The task was to find, among 14 crystals that contain fluorine, one whose minimum direct gap was 8.3 eV within 0.3 eV. Candidates were calculated one at a time with HSE06@PBE in GPAW. All structures had first been relaxed with r2SCAN. The known mean atomic mass of all candidates is given below.

| candidate | structure | mean atomic mass (u) |
|---|---|---|
| CsPbF3 | cubic perovskite | 79.42 |
| Cs2SnF6 | Fm-3m | 55.39 |
| Ga4As3F3 | Cm | 56.07 |
| RbNaBeF4 | P6_3 | 27.64 |
| Cs3PdF5 | P4/mbm | 66.68 |
| Tl2SnPbF6 | P4/mmm | 84.87 |
| SrZnF4 | Cmc2_1 | 38.17 |
| NaMgF3 | cubic perovskite | 20.86 |
| BeF2 | fluorite | 15.67 |
| Tl3SeO4F | I4/mcm | 86.12 |
| PbClF | P4/nmm | 87.22 |
| Cs2NaYF6 | Fm-3m | 49.17 |
| Tl2SnF6 | Fm-3m | 71.27 |
| CsCaF3 | cubic perovskite | 46.00 |

In earlier results for crystals that contain fluorine, the minimum direct gap was mostly smaller when the mean atomic mass was higher. The candidates were chosen with this in mind.

The minimum direct gap of SrZnF4, the first candidate, was 7.2 eV.

Since the result was too low, we chose RbNaBeF4, with a lower mean atomic mass of 27.64 u. It gave 8.5 eV.

This was the crystal the search had been looking for, found after two runs.